# Density of SnPb3S4 (P4/mmm) as a function of share of S replaced by Te

This search looks for the share of S replaced by Te that gives SnPb3S4 (P4/mmm) a density of 7.46 g/cm³, with a tolerance of 0.04 g/cm³. All runs use PBE in Quantum ESPRESSO 7.5. The available settings are limited to 0, 25, 50, 75 and 100 %.

The run at 25 % comes first and gives 6.99 g/cm³. The value is below the target. To find the direction, a second run is made at 50 %, giving 7.09 g/cm³. The direction was correct, the step too short. A run at 75 % gives 7.25 g/cm³.

Still short of the target after a step in the right direction, the search moves on to 100 %: 7.47 g/cm³. This is within the tolerance. The search ends after four runs. Interpolation between the results gives about 98.9 % for exactly 7.46 g/cm³.